To find the biaxial strain in the (001) plane at which Pt4SiGe3 (Pm) attains a volume per atom of 15.997 Å³, within 0.020 Å³, we performed a series of PBEsol calculations with VASP. Since runs are possible only at 0, +1, +2 and +3 %, the answer is restricted to these values.

Starting at 0 %, we obtain 15.863 Å³. It is known that stretching a crystal usually gives it more volume. As the current result was too low, this pointed to +2 % as the next setting, and the run there gave 16.154 Å³. From a linear estimate through the previous two runs, the target should lie at about +0.9 %. The closest setting that can be used is +1 %, and it gives 16.008 Å³. This value lies within the tolerance, so the search was complete after three runs.